I wanted to find which of 13 crystals of three elements has an effective electron mass of 0.698 mₑ, within 0.030 mₑ, calculating the effective electron mass for one candidate at a time with LDA in SIESTA.

From earlier calculations I already have the minimum direct gap for every candidate, as shown in the following table.

| candidate | structure | minimum direct gap (eV) |
|---|---|---|
| NaLiBr2 | P4/mmm | 4.540 |
| Ga2In3P5 | I-4m2 | 0.969 |
| Cd3Te2Se | Imm2 | 0.536 |
| In2CdTe4 | I-4 | 0.698 |
| SrSnO3 | cubic perovskite | 1.989 |
| GaInN2 | Cm | 0.612 |
| MgGeO3 | C2/c | 2.674 |
| LiAuS2 | Pnnm | 1.098 |
| LiSi2N3 | Cmc2_1 | 5.509 |
| Si3CO8 | C2/m | 3.101 |
| AlB4N5 | Cm | 2.539 |
| MgSiN2 | R3m | 1.741 |
| LiInO2 | P4/nmm | 1.254 |

Earlier results for crystals of three elements link the two properties: a larger minimum direct gap mostly means a larger effective electron mass. I pick the candidate accordingly.

I started with Cd3Te2Se and obtained 0.052 mₑ. Since the value falls short of the target, I took NaLiBr2, whose minimum direct gap is larger at 4.540 eV. The result was 0.315 mₑ. The result is below the target. Next came LiSi2N3, with a larger minimum direct gap of 5.509 eV, which gave 0.714 mₑ. That matches the target of 0.698 mₑ within the tolerance, so this is the crystal I was after.